# Tuning the Drude plasma energy of Ir (fcc) by adjusting the strain along [001] under uniaxial stress

The aim here is to find the strain along [001] under uniaxial stress at which Ir (fcc) has a Drude plasma energy of 10.52 eV, give or take 0.01 eV, using calculations with PBEsol in the unnamed plane-wave code. Any answer has to come from a short list, since runs are available at 0, +1.2, +2.4 and +3.6 % and nowhere in between.

The opening run is made at 0 % and returns 10.72 eV.
The search began at an extreme setting, and the result came out too high. That leaves settings on one side only. Trying +1.2 % next gives 10.67 eV.
The direction was right but the step too short, so the next run goes further, to +2.4 %, and yields 10.58 eV.
A linear estimate from the last two runs points to roughly +3.2 %, so the next run is at +3.6 %, the nearest available, giving 10.53 eV.
That lies within the tolerance, and no further runs are needed.